The maximum zone-centre phonon frequency without LO shift of BiSbTe3 (single layer) should reach 170.37 cm⁻¹, within 0.70 cm⁻¹. The biaxial strain in its plane needed for this is found by PBEsol calculations in GPAW. Results can be obtained for 0, +0.8, +1.6 and +3.2 %, but not for intermediate or other settings.

Starting at +1.6 %, the result is 163.46 cm⁻¹. This is too low, and one run does not show which way to go. A second run at +3.2 % gives 156.43 cm⁻¹. A straight line through the two latest results meets the target near +0.03 %, so 0 % is run next. It gives 170.37 cm⁻¹. This satisfies the target within tolerance, and the search ends.